For Al2PbS4 (Cccm), the biaxial strain in the (001) plane is varied until the strain normal to the plane comes to 1.60 %, within 0.10 %. The calculations use PBEsol in VASP 6.6.1. No settings other than -2, -1, +1 and +2 % can be run.

Starting at -1 % gives 0.78 %. The current value is too low. Since a crystal that is stretched in a plane usually gets thinner across it, the next run uses -2 %, which gives 1.59 %. That meets the target of 1.60 %. Search complete.